## Identifying one of the films with (11-20) faces that contain oxygen with a specified ionisation energy

Of 8 films with (11-20) faces that contain oxygen, the one whose ionisation energy equals 2.01 eV to within 0.04 eV is to be identified. Calculations are done singly, with PBE+D3(BJ) using CP2K. The crystal structures were relaxed beforehand with PBE.

Earlier calculations provide the band gap for every candidate, as given in the following table.

| candidate | crystal structure | film | band gap (eV) |
|---|---|---|---|
| KBrO3(11-20) | R3m | 6.0 Å | 4.6 |
| AlInO3(11-20) | R3c | 10.4 Å | 1.7 |
| LiAlO2(11-20) | R-3m | 8.5 Å | 3.5 |
| BaMgC2O6(11-20) | R-3m | 5.1 Å | 3.9 |
| Cs2O(11-20) | R-3m | 12.8 Å | 0.6 |
| MgZnO2(11-20) | P3m1 | 6.6 Å | 2.2 |
| MgZn2O3(11-20) | P3m1 | 6.5 Å | 1.8 |
| KSbO3(11-20) | R-3 | 8.2 Å | 2.1 |

For films with (11-20) faces that contain oxygen, previous results indicate that the ionisation energy is mostly higher when the band gap is larger. This is used to order the candidates.

1. Starting with AlInO3(11-20), the result was 6.73 eV.
2. The result exceeds the target. The next candidate is therefore Cs2O(11-20), whose band gap is smaller at 0.6 eV. Its result was 2.03 eV.

This identifies the crystal in question, and no further candidates were examined.